Here we look for a crystal with a Young's modulus of 174 GPa, within 6 GPa, among 11 crystals that contain palladium. One candidate at a time is calculated with MACE-MPA-0 using MACE. Earlier calculations give the volume per atom of each candidate, listed in the table below.

| candidate | structure | volume per atom (Å³) |
|---|---|---|
| Ga2Pd3Pt3 | Fmmm | 15.306 |
| Ni2PdPtSi3Ge | Pm | 13.893 |
| CoPdSiGe | P2_1 | 13.536 |
| NiPdSn4 | P4/mmm | 22.472 |
| AlCd2Pd | Pm | 19.343 |
| Ni2PdPt | Pmmm | 13.306 |
| Mg4CdPdAs4 | Pm | 21.067 |
| PdPt5SiGe2 | Amm2 | 15.368 |
| CoNiPd | I4mm | 12.580 |
| V6PdPt | P4/mmm | 13.817 |
| Cu6PdRhN2 | P4/mmm | 11.586 |

What do earlier results for crystals that contain palladium tell us? Mostly, a larger volume per atom goes together with a lower Young's modulus, and we will let this guide the choice. Starting with AlCd2Pd, the calculation yields 55 GPa. This is too low, so a crystal with a smaller volume per atom is taken next: CoNiPd, with 12.580 Å³. It gives 227 GPa. Using a straight line through the two latest results, the estimate is a volume per atom of about 14.664 Å³. Of the candidates left, Ga2Pd3Pt3 (15.306 Å³) is closest, and its result is 151 GPa. Next, we draw a straight line through the last two results. It meets the target near a volume per atom of 14.481 Å³, so we take Ni2PdPtSi3Ge, the closest remaining candidate at 13.893 Å³, and get 176 GPa. Here we have found the crystal we wanted, after four runs.